The target is a change in volume per atom of 1.7 %, with a tolerance of 0.1 %, among 14 antimony-doped crystals. Each candidate is calculated in turn with PBEsol in VASP. From earlier calculations, the candidates have the following values of the distance to the site's neighbours.

| candidate | crystal structure | defect | mean distance to neighbours (Å) |
|---|---|---|---|
| AlAgTe2 | R-3m | Sb-doped, cell of 28 atoms | 2.84 |
| Ge3Sn3N8 | P-6 | Sb-doped, cell of 28 atoms | 2.03 |
| In2Ge2O7 | C2/m | Sb-doped, cell of 33 atoms | 1.93 |
| Si2GeN4 | I-42d | Sb-doped, cell of 28 atoms | 2.08 |
| Nb3Pb | Pm-3n | Sb-doped, cell of 32 atoms | 2.92 |
| CdHg2Te3 | P3m1 | Sb-doped, cell of 24 atoms | 2.73 |
| CdHgTeSe | R3m | Sb-doped, cell of 28 atoms | 2.74 |
| Co3GeSnS2 | R-3m | Sb-doped, cell of 28 atoms | 2.67 |
| Si2GeC | P-4m2 | Sb-doped, cell of 32 atoms | 2.48 |
| Cd3TeSe2 | P3m1 | Sb-doped, cell of 24 atoms | 2.75 |
| MgCd5TeSe5 | Cm | Sb-doped, cell of 36 atoms | 2.85 |
| BaMg2Bi2 | P-3m1 | Sb-doped, cell of 30 atoms | 2.91 |
| ScAuSn | half-Heusler | Sb-doped, cell of 24 atoms | 2.81 |
| SiGe2C | P3m1 | Sb-doped, cell of 36 atoms | 2.45 |

Among antimony-doped crystals, a larger distance to the site's neighbours has mostly gone with a smaller change in volume per atom in earlier results, and the search uses this as a guide.

1. A first calculation for Sb-doped Si2GeN4 yields a change in volume per atom of 4.9 %.
2. Too high. The search turns to Sb-doped ScAuSn, whose distance to the site's neighbours of 2.81 Å is larger, and finds 0.2 %.
3. Following a straight line through the previous two results, a distance to the site's neighbours of about 2.58 Å should hit the target. The candidate nearest to that is Sb-doped Co3GeSnS2 (2.67 Å), giving 1.7 %.

The search ends here, since this crystal meets the target of 1.7 %.